Among 14 crystals of space group Amm2 that contain antimony, the search looks for one whose formation energy comes to 0.16 eV/atom, give or take 0.02 eV/atom, calculating candidates one by one with LDA in GPAW 26.7.0.

For every candidate, the mean atomic mass is known in advance and given in the following table.

| candidate | mean atomic mass (u) |
|---|---|
| Al2Ga2Sb3P | 73.71 |
| B4SbP3 | 32.24 |
| Al2In4B2Sb7As | 91.38 |
| VSbO5 | 36.10 |
| Al2In2SbAs3 | 78.77 |
| Ga4Sb3P | 84.39 |
| Al2In4B2SbAs7 | 73.82 |
| Al4SbAs2P | 51.31 |
| Al2In4B2Sb3As5 | 79.67 |
| Ag2AuSb3 | 129.66 |
| Al4Sb3P | 63.02 |
| Ga2In2SbP3 | 72.97 |
| Ga2In2SbAs3 | 89.45 |
| Al4SbAs3 | 56.81 |

In earlier calculations on crystals of space group Amm2 that contain antimony, a higher mean atomic mass has mostly been accompanied by a higher formation energy, which gives the search a sensible direction.

The calculation begins with Al4SbAs2P and returns -0.38 eV/atom. The result falls short, which calls for a crystal with a higher mean atomic mass. The choice falls on Al2In2SbAs3, at 78.77 u, and the calculation gives -0.26 eV/atom. That is too low, so the next candidate should have a higher mean atomic mass: Al2In4B2Sb7As, with 91.38 u. It gives 0.10 eV/atom. Since the value is below the target, the search moves to a crystal with a higher mean atomic mass, namely Ag2AuSb3 (129.66 u), which gives 0.16 eV/atom. At 0.16 eV/atom, Ag2AuSb3 hits the target, and it took four runs to find it.